Finding the strain along [001] under uniaxial stress that gives TiSi (Cmmm) a chosen mean nearest-neighbour distance

The question for TiSi (Cmmm) is at which strain along [001] under uniaxial stress its mean nearest-neighbour distance reaches 2.6242 Å, within 0.0010 Å. We answer it with PBEsol calculations in VASP. Runs exist for -0.8, 0, +0.8 and +1.6 % and for no other settings, so the question has to be answered on this grid.

At 0 %, the starting point, the result is 2.6169 Å. As stretching a crystal usually moves its atoms apart, and the present value is too low, the search moves towards +1.6 %. With this setting we obtain 2.6310 Å. From a straight line through the two latest points, the target should lie near +0.83 %. The closest setting available, +0.8 %, yields 2.6240 Å. This agrees with the target within the tolerance, which concludes the search.

The runs described above are listed in the next table in the order in which they were made.

| strain (%) | mean nearest-neighbour distance (Å) |
|---|---|
| 0 | 2.6169 |
| 1.6 | 2.6310 |
| 0.8 | 2.6240 |